## A crystal with a set effective electron mass among crystals of space group Pm

Search among 9 crystals of space group Pm for an effective electron mass of 0.35 mₑ within 0.02 mₑ, calculating one candidate at a time with PBE in VASP.

From earlier calculations, the candidates have the following band gaps.

| candidate | band gap (eV) |
|---|---|
| Mg3Zn2CdS6 | 2.107 |
| Sc4AlGa3N8 | 2.643 |
| Y2AlGaIn2N6 | 1.231 |
| La2YAlO6 | 3.221 |
| Sc2BiSbTe4Se2 | 0.405 |
| Nb3Al3N8 | 1.711 |
| AlGaIn4P6 | 0.807 |
| Al3Ga3In2N8 | 0.999 |
| CsRbP2H4O8 | 5.045 |

The choice is guided by earlier results for crystals of space group Pm: where the band gap is larger, the effective electron mass is mostly larger.

First candidate: CsRbP2H4O8, effective electron mass 0.50 mₑ.

To bring the result down, La2YAlO6 was tried, having a smaller band gap of 3.221 eV. It gives 0.55 mₑ.

Contrary to the guide, La2YAlO6 is further off. Band gap alone does not set the result. Continuing. To bring the result down, Mg3Zn2CdS6 was tried, having a smaller band gap of 2.107 eV. It gives 0.20 mₑ.

By a straight line through the last two points, the target lies near 2.584 eV in band gap. Sc4AlGa3N8 (2.643 eV) is nearest and gives 0.35 mₑ.

This crystal meets the target of 0.35 mₑ within tolerance. Search ends.